Among 9 crystals that contain gallium, which one reaches a Young's modulus of 376.2 GPa within 4.0 GPa? The Young's modulus is calculated for a single candidate at a time, using PET-OMat-S in UPET.

For each candidate, the volume per atom is available from previous calculations and is listed below.

```
candidate	structure	volume per atom (Å³)
Ga2In3Sb4As	R3m	32.5
Al2Ga3SbAs4	R3m	24.9
AlGa6Sb4As3	R3m	27.4
AlGa2In2As4P	Cm	25.3
GaAlAs2	P3m1	23.7
Al5GaAs5P	Pmm2	23.1
ScAl2GaN4	P4/mmm	9.7
Ga2In3Sb4As	Imm2	32.5
GaRu3	Fm-3m	14.2
```

For crystals that contain gallium, earlier results suggest that the Young's modulus is mostly lower where the volume per atom is larger. We let this guide the search.

1. The first candidate is Ga2In3Sb4As (Imm2), and its Young's modulus comes out as 55.0 GPa.
2. The result is below the target, so we pick a crystal with a smaller volume per atom. ScAl2GaN4, at 9.7 Å³, gives 377.6 GPa.

Its value matches the target of 376.2 GPa within the tolerance, so this is the crystal the search was meant to find.